At what pressure does the lattice parameter c of WMoO6 (P4/mmm) reach 7.5531 Å, within 0.0060 Å? Calculations with PBEsol in CP2K answer this question. Only the settings 0, 4, 8 and 12 GPa can be computed.

We begin at 12 GPa. The result is 7.4780 Å. The current value is too low. Since pressure usually shortens the lattice parameters, the setting should move accordingly. The next run uses 8 GPa. Its value is 7.5139 Å.

A linear estimate from the last two runs puts the target near 3.6 GPa. We run at 4 GPa, the closest available setting, and obtain 7.5525 Å. This lies within the tolerance. The search ends here.